For LaGa2 (P6/mmm), the biaxial strain in the (0001) plane is to be found at which the volume per atom comes to 23.32 Å³, with a tolerance of 0.02 Å³. The runs are done with PBEsol in Quantum ESPRESSO 7.5. The runs are restricted to -0.5, 0, +0.5 and +1 %.

The first run is made at +0.5 %, and 23.17 Å³ is obtained. It is known that stretching a crystal usually gives it more volume. With the current value too low, the search was therefore moved to +1 %, which gave 23.31 Å³. With this, the target of 23.32 Å³ is met within the tolerance, and the search is ended.